### A target elastic constant C13 among crystals of space group I4_1/a

Target: an elastic constant C13 of 83.9 GPa, within 4.0 GPa. Candidates: 11 crystals of space group I4_1/a. Each is calculated in turn with MACE-MPA-0 in MACE. The table lists the volume per atom of each candidate, taken from earlier calculations.

| candidate | volume per atom (Å³) |
|---|---|
| CeAsO4 | 13.272 |
| Au2PbO4 | 14.601 |
| ScNbO4 | 11.373 |
| ZrNb2H4 | 9.847 |
| ScAsO4 | 10.813 |
| ZrCo2H4 | 7.575 |
| In4Au | 25.577 |
| BaTeO4 | 17.962 |
| K2Si2O5 | 16.845 |
| NbO2 | 12.205 |
| SrWS4 | 26.362 |

For crystals of space group I4_1/a, earlier results link a larger volume per atom to a lower elastic constant C13 in most cases, which helps pick the next candidate.

The first candidate is BaTeO4, with an elastic constant C13 of 39.0 GPa. The last result is too low. A smaller volume per atom points to NbO2 (12.205 Å³), which gives 166.1 GPa. By a straight line through the two latest results, the target lies near a volume per atom of 15.928 Å³. K2Si2O5, at 16.845 Å³, is nearest and gives 50.0 GPa. A straight line through the last two results puts the target at a volume per atom of about 15.490 Å³. Au2PbO4 comes nearest among those left, at 14.601 Å³, and gives 43.2 GPa. Au2PbO4 breaks the rule of thumb by moving away from the target. The volume per atom is not the only factor. The search continues from here. Since the value is too low, CeAsO4 is tried next for its smaller volume per atom of 13.272 Å³. It gives 85.5 GPa. This meets the target: CeAsO4, with 85.5 GPa. Total: five runs.